### Matching a required mean nearest-neighbour distance of Si3Ge7 (R3m) through the pressure

Using PBE in Quantum ESPRESSO, we searched for the pressure at which the mean nearest-neighbour distance of Si3Ge7 (R3m) came to 2.4205 Å, within 0.0010 Å. The only settings at which runs could be carried out were 0, 0.5, 1 and 2 GPa.

The search began at 0 GPa, with a result of 2.4314 Å. At this point the value was too high. From physics, pressure usually brings the atoms closer together. Following this, 0.5 GPa was run next and gave 2.4258 Å. From a straight line through the two most recent runs, the target lay at about 0.97 GPa. The next run was made at 1 GPa, the nearest available setting, and gave 2.4204 Å. The result was within the tolerance, and the search ended here after three runs.